Crystals that contain aluminium screened by formation energy

The aim was to find which of 11 crystals that contain aluminium had a formation energy of -1.05 eV/atom, within 0.10 eV/atom. The formation energy was calculated with PBE+U in VASP 6.6.1, one candidate at a time.

The following table gives the volume per atom of the candidates, as found in earlier calculations.

```json
[
  {"candidate": "AlNiAg2F7", "structure": "Imma", "volume per atom (Å³)": 13.1},
  {"candidate": "Al2FeSbO6", "structure": "R3", "volume per atom (Å³)": 10.7},
  {"candidate": "Eu2AlRu2", "structure": "Cmce", "volume per atom (Å³)": 22.9},
  {"candidate": "RbVAlO4", "structure": "Cm", "volume per atom (Å³)": 17.7},
  {"candidate": "Sr3AlCoO6", "structure": "R-3c", "volume per atom (Å³)": 12.7},
  {"candidate": "MnAlBO4", "structure": "Ccc2", "volume per atom (Å³)": 12.2},
  {"candidate": "Gd2AlAu7P3", "structure": "I-4m2", "volume per atom (Å³)": 19.5},
  {"candidate": "CsAlNiF6", "structure": "Imma", "volume per atom (Å³)": 14.8},
  {"candidate": "PrEu2Zn2Al10", "structure": "Imm2", "volume per atom (Å³)": 20.8},
  {"candidate": "GdAl3Pt2", "structure": "P6/mmm", "volume per atom (Å³)": 18.1},
  {"candidate": "SrGdAl3O7", "structure": "Cmm2", "volume per atom (Å³)": 13.5}
]
```

Among crystals that contain aluminium, a larger volume per atom had mostly gone with a higher formation energy in earlier results, and the candidates were chosen accordingly. The first candidate was SrGdAl3O7, with a formation energy of -3.56 eV/atom. The result fell short of the target, and PrEu2Zn2Al10, whose volume per atom was 20.8 Å³, was chosen for its larger volume per atom. It gave -0.32 eV/atom. Following a straight line through the two latest results, the target lay at a volume per atom of about 19.2 Å³. Gd2AlAu7P3, at 19.5 Å³, was the nearest of those left and gave -0.44 eV/atom. A result that high called for a smaller volume per atom. The next candidate, RbVAlO4, with a volume per atom of 17.7 Å³, gave -2.74 eV/atom. A linear estimate from the last two results placed the target near a volume per atom of 19.0 Å³. The closest remaining candidate was GdAl3Pt2, at 18.1 Å³, which gave -1.01 eV/atom. With this result, the crystal that had been sought was found after five runs.